Finding the biaxial strain in the plane normal to [001] that gives Nb (bcc) a target energy above the undeformed crystal

At what biaxial strain in the plane normal to [001] does the energy above the undeformed crystal of Nb (bcc) come to 17 meV/atom, within 1 meV/atom? To find out, we ran r2SCAN calculations in the unnamed plane-wave code at several settings. Because runs can only be done at -3, -2.5, -2, -1.5, -1 and -0.5 %, the question has to be settled at one of these settings.

The first run, at -1.5 %, gives 6 meV/atom. Our current value is too low. Physics points the way here: the energy rises as the crystal is deformed further. Following that, we moved to -2.5 % and obtained 18 meV/atom. This meets the tolerance, and the search is finished.